Effect of biaxial strain in the (001) plane on the mean nearest-neighbour distance of CoNiPt2Si4 (Pm)

The biaxial strain in the (001) plane at which CoNiPt2Si4 (Pm) attains a mean nearest-neighbour distance of 2.3435 Å, within 0.0008 Å, is sought through calculations with PBE in the unnamed plane-wave code. Values exist only at 0, +1.5, +3 and +4.5 %, with no intermediate settings.

The first run, at 0 %, gives 2.3360 Å. With the current value too low, the search moves to +3 %, because stretching a crystal usually moves its atoms apart. This setting gives 2.3490 Å. By a straight line through the two latest runs, the target lies at about +1.7 %, so +1.5 % is next, giving 2.3430 Å. This is within the tolerance of the target, and the search ends.